Objective: a maximum atomic spin moment of 3.1 μB ± 0.1 μB among 8 crystals of space group R-3m that contain oxygen. Method: PBE in CP2K, one candidate per run.

Starting point: mean nearest-neighbour distance per candidate, from earlier calculations.

| candidate | mean nearest-neighbour distance (Å) |
|---|---|
| NaNiO2 | 2.09 |
| MnO | 2.23 |
| HfVO4 | 2.09 |
| NaCrO2 | 2.12 |
| FeO | 2.15 |
| MgCuO2 | 2.14 |
| CaTi4O8 | 2.04 |
| LiNiO2 | 2.01 |

For crystals of space group R-3m that contain oxygen, earlier results link a larger mean nearest-neighbour distance to a mostly larger maximum atomic spin moment. The next candidate is chosen on that basis.

MnO is calculated first and gives 4.7 μB. Too high. Moving to a smaller mean nearest-neighbour distance, FeO (2.15 Å) is calculated and yields 3.5 μB. A straight line through the last two results puts the target at a mean nearest-neighbour distance of about 2.12 Å. Of the remaining candidates, NaCrO2 (2.12 Å) is nearest. It gives 3.1 μB. This crystal meets the target, and no further candidates need to be checked.